Target: band gap of 2.791 eV ± 0.100 eV among 12 crystals that contain selenium. Candidates are calculated one by one with HSE06 in the unnamed plane-wave code. The mean atomic mass is already known for every candidate:

```json
[
  {"candidate": "Pb6Te3SeS2", "structure": "Pmmm", "mean atomic mass (u)": 147.42},
  {"candidate": "Lu2SeS", "structure": "P4/mmm", "mean atomic mass (u)": 115.24},
  {"candidate": "LuSe", "structure": "rock salt", "mean atomic mass (u)": 126.97},
  {"candidate": "HfSe2", "structure": "P4_2/nmc", "mean atomic mass (u)": 112.14},
  {"candidate": "TiPbSe3", "structure": "P4mm", "mean atomic mass (u)": 98.40},
  {"candidate": "Bi2SeO2", "structure": "I4/mmm", "mean atomic mass (u)": 105.79},
  {"candidate": "BaTiSe3", "structure": "P4mm", "mean atomic mass (u)": 84.42},
  {"candidate": "MgZnSe2", "structure": "R3m", "mean atomic mass (u)": 61.91},
  {"candidate": "Lu4Se3S", "structure": "Pm-3m", "mean atomic mass (u)": 121.11},
  {"candidate": "ZnBeTeSe", "structure": "I-4m2", "mean atomic mass (u)": 70.24},
  {"candidate": "Lu4SeS3", "structure": "Pm-3m", "mean atomic mass (u)": 109.38},
  {"candidate": "Cu2Se", "structure": "Pn-3m", "mean atomic mass (u)": 68.69}
]
```

The choice of candidates follows a trend seen earlier for crystals that contain selenium. Those with a higher mean atomic mass mostly have a smaller band gap.

1. Run 1, Pb6Te3SeS2: 0.433 eV.
2. To bring the value up, BaTiSe3 is chosen for its lower mean atomic mass (84.42 u). Result: 0.000 eV.
3. BaTiSe3 does not follow the trend in mean atomic mass and moves away from the target. Proceeding with the remaining candidates. To bring the value up, Cu2Se is chosen for its lower mean atomic mass (68.69 u). Result: 2.837 eV.

That is within the tolerance around the target of 2.791 eV, so this crystal is the answer. The search took three runs.